# On the biaxial strain in the (100) plane required for a chosen mean nearest-neighbour distance in CaZrNi4Ge4 (C2/m)

The aim is to find the biaxial strain in the (100) plane at which CaZrNi4Ge4 (C2/m) has a mean nearest-neighbour distance of 2.474 Å, to within 0.001 Å. Each run uses PET-OMat-S in UPET. Runs can be performed at -1, -0.5, 0, +0.5 and +1 % and at no other settings.

Starting at 0 %, the calculation returns 2.470 Å. The current result is too low, and stretching a crystal usually moves its atoms apart. This points to +1 % as the next setting. The run there gives 2.476 Å. A straight line through the last two runs reaches the target at about +0.67 %. The nearest available setting is +0.5 %, which gives 2.473 Å. With the target at 2.474 Å, the result falls within the tolerance. The search therefore stops.